We search 8 crystals of space group P4/mmm for a degree of spin polarisation near the Fermi level of 43.69 %, within 2.00 %. Each candidate is calculated in turn with r2SCAN in the unnamed plane-wave code. A separate relaxation with PBE gave the crystal structures used here. For all candidates, the mean atomic mass is known in advance. It is given below.

```
candidate	mean atomic mass (u)
RbYCr2O6	37.44
Sr2ZrRuO6	46.35
Mn6InAuC2	66.54
Sr2ZrVO6	41.34
CsYCr2O6	42.18
Fe5Co2Ni3	57.32
Ti2GaCuO6	32.50
FeCoNi2	58.04
```

Earlier results for crystals of space group P4/mmm show that those with a higher mean atomic mass mostly have a lower degree of spin polarisation near the Fermi level. This guides the choice of candidate. We start with Mn6InAuC2. The calculated degree of spin polarisation near the Fermi level is 11.51 %. This lies below the target. We therefore try Sr2ZrRuO6, whose mean atomic mass is lower, at 46.35 u. Its result is 90.17 %. The last two results define a straight line. It meets the target at a mean atomic mass of about 58.28 u. FeCoNi2, at 58.04 u, is nearest among those left. It yields 58.51 %. The search aimed at 43.69 %. From the results and the guiding rule, the mean atomic mass of the wanted crystal should fall between 58.04 u and 66.54 u. No untried candidate lies there. The value for FeCoNi2, 58.51 %, came closest. The search therefore ended without a result.